The task is to find the pressure at which ZrTe (Pnma) has a lattice parameter b of 3.804 Å. A result within 0.002 Å counts. We use MACE-MPA-0 in MACE. Keep in mind that we cannot pick any setting we like. Runs exist for 0, 1, 2 and 3 GPa and nothing else.

We start at 0 GPa. The result is 3.820 Å.

We are too high at the moment. Recall that pressure usually shortens the lattice parameters. This points us to 2 GPa, which gives 3.790 Å.

A linear estimate from the last two runs puts the target near 1.1 GPa. We take the closest setting we have, 1 GPa. The result is 3.804 Å.

That meets the tolerance. No further runs are needed.